At what biaxial strain in its plane does the band gap of HfSeS (single layer) come to 0.739 eV, within 0.010 eV? The runs below, done with LDA in VASP 6.6.1, answer this. I should say that runs are possible at 0, +0.75, +1.5 and +2.25 % and at nothing in between.

I started at 0 %, which gave 0.538 eV.

Next comes +1.5 %, with a result of 0.738 eV. The reason for this choice is that the first run, at an end of the available settings, gave a value that was too low, which leaves only one side open. This result is close enough to 0.739 eV, so no further runs are needed. The search took two runs in total.